We searched for the shear strain between [100] and [001] at which the mean nearest-neighbour distance of Zn2Co2Ru2SiGe (P-4m2) equals 2.460 Å to within 0.005 Å. All runs used PBEsol as implemented in VASP. Calculations are available only at 0, +2.25, +4.5 and +6.75 %.

A first calculation at 0 % yielded 2.493 Å.

Starting at the limit of the range, the first run gave too high a value. The remaining settings all lie on one side of it. Of these, +2.25 % comes next. Its run gives 2.462 Å. This lies within the tolerance of the target value. No further runs are needed.